From a pool of 11 crystals of three elements, one candidate at a time is calculated with r2SCAN in the unnamed code, with the goal of finding a minimum direct gap of 3.79 eV to within 0.10 eV. For each candidate, the formation energy is already available from earlier calculations and is reported below.

| candidate | structure | formation energy (eV/atom) |
|---|---|---|
| Si5GeN8 | Pm | -1.09 |
| Cs3NbO8 | I-42m | -1.54 |
| Sc4GaN5 | Immm | -1.76 |
| Sr2SnO4 | Cmce | -2.64 |
| YGa2N3 | Cmcm | -0.63 |
| Sn2SeS3 | R-3m | -0.49 |
| LaTaO4 | I-4m2 | -3.36 |
| FeSbI | Pmn2_1 | 0.17 |
| Ag3PS4 | Pmn2_1 | -0.29 |
| Ga2CdS4 | I-4 | -0.87 |
| CuBSe2 | I-42d | -0.19 |

For crystals of three elements, earlier data suggest that the minimum direct gap is mostly smaller where the formation energy is higher, which is used to direct the search. The search starts with FeSbI, yielding 0.78 eV. The result is below the target, so Sr2SnO4, with a lower formation energy of -2.64 eV/atom, is calculated next and gives 3.76 eV. Agreement with 3.79 eV is achieved within the tolerance, identifying this crystal as the one sought.